At what strain along [11-20] under uniaxial stress does the minimum direct gap of AlN (wurtzite) come to 4.347 eV, within 0.009 eV? To answer this, we carried out PBE+D3(BJ) calculations with SIESTA. Runs could be performed only at -2.4, -1.6, -0.8 and 0 %.

We started at 0 %, which gives 4.287 eV. Because the first run was made at an extreme setting and its value came out too low, the search can move in one direction only. With −1.6 %, the result is 4.406 eV. Fitting a straight line to the last two points gives an estimate of about −0.81 %. The next run is at the nearest available setting, −0.8 %, and gives 4.347 eV. The result falls within the tolerance, which completes the search after three runs.